The aim here is to find the pressure at which the mean nearest-neighbour distance of LaAl3Au (I4mm) equals 2.623 Å to within 0.002 Å. The calculations use LDA as implemented in Quantum ESPRESSO 7.5. Calculations are available only at 0, 1.5, 3 and 6 GPa.

A first calculation at 0 GPa yields 2.635 Å.
It is known that pressure usually brings the atoms closer together. Given a result that is too high, the search continued with 1.5 GPa, which gave 2.624 Å.
This satisfies the tolerance around the target 2.623 Å, and the search concludes after two runs.